# Target minimum direct gap of Zn2SiGeN4 (Pc): search over the biaxial strain in the (010) plane

This search seeks the biaxial strain in the (010) plane for which the minimum direct gap of Zn2SiGeN4 (Pc) equals 3.03 eV within 0.04 eV. All runs are r2SCAN calculations in VASP. The geometries used here come from an earlier relaxation with PBEsol. Only the settings -3, -1.5, 0, +1.5 and +3 % are available for calculation.

A first calculation at 0 % gives 3.26 eV.

Too high a value results. A second run at -1.5 % is made to find the direction and gives 3.42 eV.

The last two runs, joined by a straight line, point to about +2.2 %. The closest available setting, +1.5 %, gives 3.02 eV.

At +1.5 %, the result of 3.02 eV meets the target. This required three runs.